Calculations with PBE+D3(BJ) in CP2K are used to find the biaxial strain in the (0001) plane that gives GaSe (P6_3/mmc) a band gap of 0.51 eV, with a tolerance of 0.05 eV. Runs are available at -2.4, -1.2, 0, +1.2 and +2.4 % and at no intermediate or further settings.

The first run, at 0 %, gives 0.78 eV.

This is too high. Since one run does not show which direction to go, a second run is made at +1.2 %. It gives 0.50 eV.

The result is within the tolerance, which ends the search. In total, two runs were needed.

By interpolation between the runs, the value 0.51 eV corresponds to about +1.16 %.